Which pressure yields a Fermi velocity of 7.115 ×10⁵ m/s (within 0.006 ×10⁵ m/s) for Ru (hcp)? We answer with PBEsol calculations in FLEUR MaX-R8.1. Runs are possible at 0, 1.5, 3 and 4.5 GPa, and at no other setting.

We begin with 0 GPa. The result is 7.003 ×10⁵ m/s. The run at the extreme setting returns a value below the target. This leaves settings on one side only, and the next candidate there is 3 GPa. It yields 7.080 ×10⁵ m/s. A linear estimate puts the target at about 4.4 GPa. The closest available setting is 4.5 GPa, which yields 7.118 ×10⁵ m/s. We accept this result, since it falls within the tolerance around the target 7.115 ×10⁵ m/s. The search ends after three runs.

The table lists every run described above, in the order in which we make them.

```
pressure (GPa)	mean Fermi velocity (×10⁵ m/s)
0	7.003
3	7.080
4.5	7.118
```